### Screening crystals that contain tin for a target effective hole mass

Using r2SCAN in the unnamed code, I went through 11 crystals that contain tin one at a time to find one with an effective hole mass of 1.376 mₑ, allowing 0.100 mₑ. I used structures that had been relaxed beforehand with PBEsol. Values of band gap for all candidates were available from earlier calculations, as follows:

| candidate | band gap (eV) |
|---|---|
| Ge2SnTe2Se (P1) | 0.4 |
| Al4SnO8 (C2/m) | 4.3 |
| Si5SnC6 (Cm) | 1.2 |
| Si8GeSn3 (P1) | 0.5 |
| SnCS4 (C2/m) | 1.1 |
| MgCdGeSnO6 (R3) | 2.2 |
| Si8Ge3Sn (P1) | 0.6 |
| Ba3ZrSn2O9 (P4/mmm) | 2.3 |
| SiSn2CO8 (P3m1) | 1.9 |
| Li2CdSnS4 (Pmn2_1) | 2.5 |
| Si3Ge5Sn2 (C2) | 0.7 |

For crystals that contain tin, a larger band gap had mostly gone with a larger effective hole mass in earlier results. I chose candidates with that in mind.

I started with Si8Ge3Sn, which gave 0.177 mₑ. Since the value was too low, I went for SiSn2CO8, with a larger band gap of 1.9 eV. It came out at 3.743 mₑ. A straight line through the last two results put the target at a band gap of about 1.0 eV. Of the crystals left, SnCS4 came nearest (1.1 eV), and it gave 0.211 mₑ. A linear estimate from the previous two results put the target at a band gap near 1.4 eV. Next was Si5SnC6, whose band gap of 1.2 eV was the closest left, and it came out at 0.524 mₑ. After four runs, I stopped the search with nothing found. The target was 1.376 mₑ. The results and the search rule put the wanted band gap between 1.2 eV and 1.9 eV, and no candidate left untried had a band gap there. The nearest we got was Si5SnC6, with 0.524 mₑ.